Screening films that contain phosphorus for a target electron affinity

Task: find which of 12 films that contain phosphorus has an electron affinity of 4.09 eV, within 0.02 eV. Electron affinity calculated one candidate at a time with SCAN in GPAW. Relaxation was done separately, with PBE. Earlier calculations give the following band gap for the candidates.

| candidate | crystal structure | film | band gap (eV) |
|---|---|---|---|
| Ga2InAsP2(100) | – | 8 Å, As at the surface | 1.48 |
| Ga2AsP(11-20) | R3m | 8.0 Å | 1.41 |
| AlGa2As2P(11-20) | P3m1 | 8.0 Å | 1.42 |
| GaAlP2(100) | P-4m2 | 17.5 Å | 1.42 |
| BP(110) | zinc blende | 9.6 Å | 0.77 |
| Al3As2P(11-20) | P3m1 | 8.0 Å | 1.52 |
| AlGa2AsP2(11-20) | P3m1 | 4.0 Å | 2.19 |
| Ga3Sb2P(010) | Imm2 | 12.7 Å | 0.35 |
| Al2Ga3AsP4(100) | Imm2 | 7.9 Å | 1.62 |
| Ga4In2SbAsP4(100) | – | 8 Å, Sb at the surface | 1.36 |
| InP(110) | zinc blende | 10.5 Å | 1.31 |
| GaP(10-10) | wurtzite | 13.4 Å | 1.63 |

Among films that contain phosphorus, those with a larger band gap have mostly had a smaller electron affinity in earlier results, so the search uses band gap as a guide.

First candidate: Ga4In2SbAsP4(100). Electron affinity: 3.83 eV. Below target, so smaller band gap next: BP(110), band gap 0.77 eV, gives 5.08 eV. A line through the last two points gives band gap near 1.24 eV. InP(110), at 1.31 eV, is nearest. Result 4.11 eV. That meets the target of 4.09 eV, so this crystal is the one looked for. Stopped after three runs.